Among 13 crystals that contain aluminium, we seek one with a density of 3.9 g/cm³, allowing a deviation of 0.2 g/cm³. Each candidate is calculated separately with PBE, using Quantum ESPRESSO. For every candidate, the mean atomic mass is known in advance and is listed in the following table.

| candidate | mean atomic mass (u) |
|---|---|
| AlGaIn2N4 (I-42m) | 47.80 |
| AlWN2 (P6_3/mmc) | 59.71 |
| Sc2AlInN4 (Cmmm) | 35.97 |
| Al3Ga3PN5 (P3m1) | 32.59 |
| Al8Ni2Cu4IrRu (Immm) | 55.04 |
| Al3In5N8 (P3m1) | 47.94 |
| Al2Co2Cu (I4/mmm) | 47.08 |
| Sc2AlGa (Cmmm) | 46.65 |
| AlInCdO4 (Imma) | 45.46 |
| ScAl2GaN4 (Pm) | 28.08 |
| AlWN2 (Imm2) | 59.71 |
| Ti2Al3PtRu4 (R3m) | 77.60 |
| AlInO3 (P6_3/mmc) | 37.96 |

In earlier results for crystals that contain aluminium, a higher density mostly appears together with a higher mean atomic mass, and the search used this relation to decide which candidates to calculate. The search starts with Al8Ni2Cu4IrRu, whose density comes out at 7.0 g/cm³. To bring the value down, the search turns to Sc2AlInN4, which has a lower mean atomic mass of 35.97 u. Its result is 5.4 g/cm³. Being above the target, this calls for a lower mean atomic mass. The next candidate is therefore ScAl2GaN4, whose mean atomic mass of 28.08 u leads to 3.9 g/cm³. This crystal is the one that was looked for, and the search stopped here.